A target band gap among crystals that contain magnesium

Which of these 13 crystals that contain magnesium reaches a band gap of 1.5 eV, within 0.1 eV? We find out by running PBEsol+U in Quantum ESPRESSO on one candidate after another. Before these calculations, the crystal structures were relaxed with a different method, PBE. The table below gives the mean atomic mass of each candidate, which is known beforehand.

| candidate | mean atomic mass (u) |
|---|---|
| MgZn2CdO4 (Pm) | 41.43 |
| MgZnGe2O6 (R3) | 33.09 |
| Mg2HfTiO6 (Fm-3m) | 37.10 |
| MgMnSO (Cm) | 31.83 |
| MgZnSi2O6 (R3) | 24.18 |
| MgZnSiGeO6 (R3) | 28.64 |
| MgZnO2 (Pmc2_1) | 30.42 |
| Mg2Zn2CdO5 (R3m) | 37.18 |
| MgZnTe2 (P3m1) | 86.22 |
| Mg3ZnO4 (Pm-3m) | 25.29 |
| Mg2Zn3O5 (R3m) | 32.47 |
| MgZnO2 (P3m1) | 30.42 |
| MgZnSe2 (P3m1) | 61.91 |

The choice is guided by earlier results for crystals that contain magnesium, in which those with a higher mean atomic mass mostly have a smaller band gap.

First up is MgZnO2 (P3m1), with a band gap of 1.8 eV. The value is too high. Going to a higher mean atomic mass, the next candidate is MgZnGe2O6 at 33.09 u, giving 2.8 eV. MgZnGe2O6 does not follow the rule of thumb, as its result lies further from the target. So the mean atomic mass alone does not settle it, and we continue. Since the result is above the target, we pick MgZnSe2, with a higher mean atomic mass of 61.91 u. Result: 1.5 eV. That is within the tolerance, so the search is over.